## Setting the density of RbCl (CsCl type) through control of biaxial strain in the (111) plane

The aim is to find the biaxial strain in the (111) plane that brings the density of RbCl (CsCl type) to 3.071 g/cm³ within 0.005 g/cm³, using PBE calculations performed in Quantum ESPRESSO. The available runs are restricted to the settings 0, +1, +2 and +3 %.

A first calculation at 0 % gives 3.137 g/cm³.

The last value was too high. Because stretching a crystal usually lowers its density, the search continued at +2 %, where the value is 3.073 g/cm³.

With this result the target of 3.071 g/cm³ is met within the tolerance, and the search ends.